Matching a desired mean nearest-neighbour distance across crystals of three elements

Calculations with VASP at the rev-vdW-DF2 level were carried out candidate by candidate to find which of 12 crystals of three elements has a mean nearest-neighbour distance of 2.966 Å within 0.040 Å. Each candidate's mean atomic mass, known in advance, is listed below.

```
candidate  structure  mean atomic mass (u)
ScNbO4         P-4m2                  33.6
MnBiO3           R3c                  62.4
Tl2SbCl        P-6m2                 141.5
ZrW3Si5           Cm                  87.0
Pb2SeS        Pmn2_1                 131.4
MgSn5Se6        P4mm                  91.0
As2TeO2          R3m                  61.9
MoSO6         Pmn2_1                  28.0
Ti3Te2Se4      P-3m1                  79.4
Zr2GaC      P6_3/mmc                  66.0
HgSe4S        Pmn2_1                  91.4
GeSnO2        Pmn2_1                  55.8
```

In earlier results for crystals of three elements, crystals with a higher mean atomic mass mostly had a larger mean nearest-neighbour distance as well, which guides the selection here.

We began with MgSn5Se6, whose mean nearest-neighbour distance comes out as 2.813 Å. As the result is too low, HgSe4S was taken next because of its higher mean atomic mass, 91.4 u, and it gives 2.391 Å. This result for HgSe4S goes against the rule of thumb, moving away from the target, and so the mean atomic mass cannot be all that matters. Since the result falls short of the target, we moved to a higher mean atomic mass and calculated Tl2SbCl (141.5 u), obtaining 3.092 Å. A linear estimate from the last two results places the target near a mean atomic mass of 132.5 u. The closest remaining candidate is Pb2SeS, with 131.4 u. It gives 2.987 Å. Since this lies within the tolerance, this crystal is the one that was looked for, and four runs were needed in all.